## Which biaxial strain in the (0001) plane gives Ge2Sn (P3m1) the volume per atom we want?

For Ge2Sn (P3m1), which biaxial strain in the (0001) plane gives a volume per atom of 26.903 Å³, within 0.050 Å³? I find out by running PBE calculations in VASP. For this exercise, runs are possible at -2.25, -1.5, -0.75 and 0 % only.

The first calculation is at 0 %. It gives 27.914 Å³. The value so far is too high. Since stretching a crystal usually gives it more volume, I know which side to search on, and I try −0.75 % next. It gives 27.593 Å³.

A straight line through the last two runs reaches the target at about −2.36 %. The nearest setting available is −2.25 %, and it gives 26.937 Å³. This meets the target of 26.903 Å³ within the tolerance, and the search stops.